The question considered here is which of 12 crystals that contain silicon reaches a density of 7.127 g/cm³ to within 0.200 g/cm³. Calculations in GPAW 26.7.0 with PW91 address it, candidate by candidate.

Values of the mean atomic mass, available beforehand for every candidate, are collected in the table below.

| candidate | structure | mean atomic mass (u) |
|---|---|---|
| Co7Si4 | P-6m2 | 47.7 |
| SiO2 | I-42d | 20.0 |
| ZrTaSi2 | R-3m | 82.1 |
| CoSi | CsCl type | 43.5 |
| TiV2Si6 | C222 | 35.4 |
| SnSiO4 | I-4 | 35.1 |
| TaSiGeC | R3m | 73.4 |
| Si3N4 | I-43d | 20.0 |
| TiSiO4 | Cmmm | 23.3 |
| Si2GeSn | P-4m2 | 61.9 |
| Ni2SiGe | Pmm2 | 54.5 |
| RuSi | CsCl type | 64.6 |

Among crystals that contain silicon, a higher mean atomic mass has generally been found to accompany a higher density in earlier results. The selection of candidates is guided accordingly.

For ZrTaSi2, the first crystal considered, the density comes out as 7.445 g/cm³. Since the result exceeds the target, the next candidate is chosen with a lower mean atomic mass. This is TaSiGeC, with a mean atomic mass of 73.4 u, and its calculation yields 7.156 g/cm³. The result matches the target of 7.127 g/cm³ within the tolerance, so this crystal is identified as the one sought.